## Matching a required formation energy within a set of crystals of space group P3m1 that contain sulfur

Aim: among 11 crystals of space group P3m1 that contain sulfur, find one with a formation energy of −0.633 eV/atom (tolerance 0.030 eV/atom). Each candidate is calculated in turn with PET-OMAD-S, using UPET.

Candidates with their known mean atomic mass:

| candidate | mean atomic mass (u) |
|---|---|
| InBiS | 118.6 |
| Mg3CdSe2S2 | 50.9 |
| Zn2HgS3 | 71.3 |
| Zn3Hg3TeS5 | 90.5 |
| Cd8TeSe3S4 | 87.0 |
| Mg5CdTe3S3 | 59.4 |
| Cd4Te2SeS | 102.0 |
| Hg4Te2SeS | 146.1 |
| BePbSeS | 81.8 |
| CuAsS2 | 50.6 |
| Zn4Te2SeS | 78.5 |

Guide for the search: among crystals of space group P3m1 that contain sulfur, the mean atomic mass and the formation energy have mostly risen together in earlier results, a higher mean atomic mass going with a higher formation energy.

Started with Zn4Te2SeS. Its formation energy comes out at −0.523 eV/atom. That is above the target. Moved to a lower mean atomic mass with Zn2HgS3, at 71.3 u. Result: −0.586 eV/atom. From a linear estimate the target should lie at a mean atomic mass of about 65.9 u. The nearest candidate still untried is Mg5CdTe3S3, at 59.4 u, which gives −0.991 eV/atom. Search closed without a match. Going by the results so far and the rule used to guide the search, the crystal sought should have a mean atomic mass between 59.4 u and 71.3 u, but none of the untried candidates falls in that range. Closest result: Zn2HgS3, at −0.586 eV/atom.